### Identification among crystals that contain arsenic of a crystal with a given density of states near the Fermi level

The question addressed here is which of 11 crystals that contain arsenic reaches a density of states near the Fermi level of 0.496 states/eV per atom, with a tolerance of 0.020 states/eV per atom. It is answered by calculating the density of states near the Fermi level with r2SCAN+SOC in the unnamed plane-wave code, candidate by candidate. The values of the mean atomic mass, known beforehand for all candidates, are given in the table below.

<table>
<tr><th>candidate</th><th>mean atomic mass (u)</th></tr>
<tr><td>Ga3SbAsP (P3m1)</td><td>72.80</td></tr>
<tr><td>ZrZn4Bi2As2 (P4/mmm)</td><td>102.28</td></tr>
<tr><td>Cu3AsS4 (P-43m)</td><td>49.23</td></tr>
<tr><td>Ga3InBAs5 (R3m)</td><td>70.94</td></tr>
<tr><td>Al2InBiAs2 (P3m1)</td><td>87.93</td></tr>
<tr><td>NbSiAs (P4/nmm)</td><td>65.30</td></tr>
<tr><td>In2AsN (R3m)</td><td>79.64</td></tr>
<tr><td>Ga3BAs3N (Cm)</td><td>57.34</td></tr>
<tr><td>ZrZn4Sb2As2 (P4/mmm)</td><td>82.90</td></tr>
<tr><td>W3As4 (I4/mmm)</td><td>121.60</td></tr>
<tr><td>TaAs2 (P6_222)</td><td>110.26</td></tr>
</table>

Among crystals that contain arsenic, earlier results indicate that a higher mean atomic mass mostly goes with a higher density of states near the Fermi level. The choice of candidates follows this trend.

1. For the first candidate, Al2InBiAs2, the calculation yields 0.143 states/eV per atom.
2. With the value too low, TaAs2 is chosen next for its higher mean atomic mass of 110.26 u. The calculation returns 0.496 states/eV per atom.

This is close enough to the target of 0.496 states/eV per atom, and the search concludes with this crystal after two runs.